We want the pressure that brings the volume per atom of LiGa2Ir (Heusler) to 12.879 Å³, allowing 0.050 Å³ either way. Calculations with PBEsol in VASP settle this. We can only run the calculation at 0, 3, 6, 9 and 12 GPa.

Our first run is at 0 GPa and gives 13.608 Å³. The value so far is too high. Since pressure lowers the volume per atom, the next setting to try is 6 GPa, which gave 13.091 Å³.

A linear estimate based on the last two runs gives about 8.5 GPa. The closest available choice is 9 GPa, which yields 12.865 Å³. With that, the result is within the tolerance and the search is done.

All of the runs mentioned above are gathered in the following table, in the order they were made.

| pressure (GPa) | volume per atom (Å³) |
|---|---|
| 0 | 13.608 |
| 6 | 13.091 |
| 9 | 12.865 |